This section determines, by PBEsol calculations in VASP 6.6.1, the share of Cd replaced by Mg for which the density of ZnCd3Te4 (Cm) is 5.87 g/cm³, within 0.08 g/cm³. No settings other than 0, 33.3, 66.7 and 100 % are accessible to calculation.

Starting at 33.3 %, the calculation gives 5.29 g/cm³.

Since the value is too low and its dependence on the setting is not yet known, a further run is made at 0 %. It gives 5.82 g/cm³.

This satisfies the tolerance. In total the search comprised two runs.